Target: a volume per atom of 10.955 Å³ for NbC (rock salt), within 0.009 Å³. Parameter: strain along [001] under uniaxial stress. Method: PBEsol in the unnamed code. Permitted settings for the runs: -0.75, 0, +0.75 and +1.5 %.

Run 1 at 0 % gives 11.014 Å³. The current result is too high. Since stretching a crystal usually gives it more volume, the next run uses -0.75 %, on the side this indicates. It gives 10.957 Å³. This is within the tolerance, and the search ends.